At which share of As replaced by Ge does the lattice parameter c of TlBAsP (R3m) come to 19.68 Å, within 0.01 Å? We find out with PBEsol in the unnamed code. We restrict the search to the settings we can compute, which are 0, 7.69, 14.29 and 25 %.

The search starts at 7.69 %, with a result of 19.50 Å. We fall short of the target. A second run at 0 % shows the direction. It gives 19.47 Å. This moves away from the target. So the next run uses 14.29 %, in the opposite direction. It yields 19.58 Å. A straight line through the last two runs reaches the target at about 27.3 %. The nearest available setting is 25 %. It gives 19.68 Å. This meets the target of 19.68 Å. The search ends.